### Sr2ScNbO6 (Amm2): adjusting biaxial strain in the (010) plane to reach a wanted minimum direct gap

At what biaxial strain in the (010) plane does the minimum direct gap of Sr2ScNbO6 (Amm2) come to 1.99 eV, within 0.04 eV? Calculations with PBEsol in GPAW 26.7.0 will settle this. The calculations are limited to a fixed set of settings, namely -3, -1.5, 0, +1.5 and +3 %, and no values in between are available.

At 0 %, the starting point, the result is 1.67 eV.

The value is below the target. With a single point the direction is not yet known, so a second run follows at +3 %. It gives 1.97 eV.

This result is within the tolerance, so the search is finished.